Which of these 11 crystals with the cubic Laves structure has a density of 14.338 g/cm³, within 0.500 g/cm³? To find out, we calculate the density candidate by candidate, with PBE in Quantum ESPRESSO. The table below lists the mean atomic mass of each candidate, which is already known.

```
candidate  mean atomic mass (u)
YIr2                        158
ZrNi2                        70
KP2                          34
V2Mo                         66
ZrIr2                       159
NaAu2                       139
LaPt2                       176
In2Bi                       146
ZrMo2                        94
ScAl2                        33
SrIr2                       157
```

Among crystals with the cubic Laves structure, a higher mean atomic mass has mostly gone together with a higher density in earlier results. This helps us decide which candidate to try next.

We begin with ZrIr2, which gives 15.449 g/cm³. We are above the target, and a crystal with a lower mean atomic mass comes next: In2Bi, at 146 u. Its result is 8.173 g/cm³. The last two results give a linear estimate. The target should lie at a mean atomic mass of about 157 u. Among those left, SrIr2 is closest at 157 u. It yields 13.500 g/cm³. A linear estimate gives a mean atomic mass of about 159 u. Among the remaining candidates, YIr2 comes closest at 158 u. It gives 14.447 g/cm³. With this, the target of 14.338 g/cm³ is met, and the search among the crystals ends.